**Finding the biaxial strain in the (001) plane that sets the strain normal to the plane of CaS (rock salt)**

Goal: find the biaxial strain in the (001) plane that gives CaS (rock salt) a strain normal to the plane of 0.178 %, to within 0.040 %. Each run is a PET-OMAD-S+D3(BJ) calculation in UPET. We can only run the calculations at -1.5, -0.75, +0.75 and +1.5 %.

At +1.5 %, the first run gives −0.350 %.

So far the result is too low. We know that a crystal that is stretched in a plane usually gets thinner across it. This points to −0.75 %, which gives 0.171 %. That matches 0.178 % within the tolerance, and the search is done.